Search among crystals of space group Imm2 for a wanted Debye temperature

The search covers 9 crystals of space group Imm2. Sought: a Debye temperature of 531.5 K within 9.0 K, calculated with PBEsol in Quantum ESPRESSO, one candidate per run. Earlier calculations give the following mean nearest-neighbour distance for the candidates.

```
candidate  mean nearest-neighbour distance (Å)
Al2GaP2N                                 2.164
AlGaInP3                                 2.396
Ta2AlRhO8                                1.930
In2BP3                                   2.173
Al2BP3                                   2.113
Ga2BP3                                   2.103
Al2SeS2                                  2.305
Ga3SbAsP                                 2.456
Zn2HgSe2S                                2.425
```

Among crystals of space group Imm2, those with a larger mean nearest-neighbour distance have mostly had a lower Debye temperature in earlier results. The choice follows this trend.

Run 1: Zn2HgSe2S. Result 226.6 K. A smaller mean nearest-neighbour distance should raise the result. Candidate Al2BP3 (2.113 Å) gives 633.4 K. The last two results, joined by a straight line, place the target near a mean nearest-neighbour distance of 2.191 Å. Of the remaining candidates, In2BP3 (2.173 Å) is closest. Result 387.2 K. A straight line through the last two results puts the target at a mean nearest-neighbour distance of about 2.138 Å. Nearest among those left: Al2GaP2N (2.164 Å), giving 532.0 K. That matches the target within tolerance. The search ends with this crystal.